Selecting crystals of space group Pm by density

We calculate the density of 10 crystals of space group Pm one after the other with PBEsol in VASP, until a value lies within 0.3 g/cm³ of 5.2 g/cm³. The mean atomic mass of each candidate, known beforehand, is listed here.

```json
[
  {"candidate": "Ni3Cu2AuSn2", "mean atomic mass (u)": 92.2},
  {"candidate": "TaNb3BiAsP2", "mean atomic mass (u)": 100.7},
  {"candidate": "Si5SnPbC5", "mean atomic mass (u)": 43.9},
  {"candidate": "Al6Sb2AsP3", "mean atomic mass (u)": 47.8},
  {"candidate": "AlGa2InP3N", "mean atomic mass (u)": 48.5},
  {"candidate": "NaZrAl4", "mean atomic mass (u)": 37.0},
  {"candidate": "Pt2Te3Se", "mean atomic mass (u)": 142.0},
  {"candidate": "SnPb3Te2Se2", "mean atomic mass (u)": 144.2},
  {"candidate": "Al6Sb3As2P", "mean atomic mass (u)": 59.0},
  {"candidate": "Ba4ClF7", "mean atomic mass (u)": 59.8}
]
```

For crystals of space group Pm, earlier results indicate that the density is mostly higher where the mean atomic mass is higher. The choice of candidates follows this trend.

We start with SnPb3Te2Se2: 7.8 g/cm³. Above target, so the search moves to TaNb3BiAsP2, with a lower mean atomic mass (100.7 u), and obtains 9.5 g/cm³. Contrary to the rule of thumb, TaNb3BiAsP2 lies further from the target than the previous candidate. The mean atomic mass evidently does not decide the outcome alone, and the search goes on. To bring the value down, Si5SnPbC5 is chosen for its lower mean atomic mass of 43.9 u. It yields 5.1 g/cm³. The search therefore ends: this is the crystal sought.